## Screening crystals that contain gallium for a target Grüneisen parameter

Goal: one of 8 crystals that contain gallium with a Grüneisen parameter of 1.66, within 0.04. Candidates are calculated singly with PBEsol in VASP.

For each candidate, the bulk modulus from earlier calculations is:

| candidate | bulk modulus (GPa) |
|---|---|
| Al2GaInN4 (P-42m) | 179.3 |
| GaInN2 (P-4m2) | 158.4 |
| Ca3Ga3Ge2SnH3 (R3) | 52.9 |
| TiGa (P4/mmm) | 128.3 |
| GaCuS2 (I-42d) | 87.6 |
| GaPt (P2_13) | 195.7 |
| AlGaIn2Sb4 (P-42m) | 46.4 |
| GaIn3As3P (R3m) | 59.9 |

Earlier results for crystals that contain gallium show that those with a higher bulk modulus mostly have a larger Grüneisen parameter. I use this to choose the next candidate.

My first run is for GaPt, and the result is 2.61.

Too high, so I move to a lower bulk modulus and pick TiGa (128.3 GPa). The result is 1.66.

This is the crystal I was looking for, so the search ends here.